The question is which pressure brings the lattice parameter c of ZnIn2SnO6 (P-6m2) to 11.7227 Å, within 0.0080 Å. It is answered by PBEsol calculations carried out with the unnamed code. Runs are available at 0, 1.5, 3 and 4.5 GPa and at no intermediate or further settings.

A first run at 4.5 GPa results in 11.6674 Å. It is known that pressure usually shortens the lattice parameters. With the current value too low, this points to 1.5 GPa as the next setting. The run gave 11.7732 Å.

A linear estimate from the last two results gives about 2.9 GPa. The closest setting that can be used is 3 GPa, and it gives 11.7188 Å. This meets the target within the tolerance. The search stops here, with three runs made in total.